The question was at which biaxial strain in the (001) plane the mean nearest-neighbour distance of Li2CN2 (I4/mmm) comes to 1.5694 Å, within 0.0010 Å. I answered it by calculations with PBEsol in Quantum ESPRESSO 7.5. Please keep in mind that the runs are restricted to -3, -1.5, 0, +1.5 and +3 %.

I began at 0 %, which gave 1.5633 Å. It is known that stretching a crystal usually moves its atoms apart. As the value was too low, the next run used +1.5 %, and the result was 1.5697 Å. With this result the target is met within the tolerance, after two runs. An interpolation between the runs puts the setting for exactly 1.5694 Å at about +1.43 %.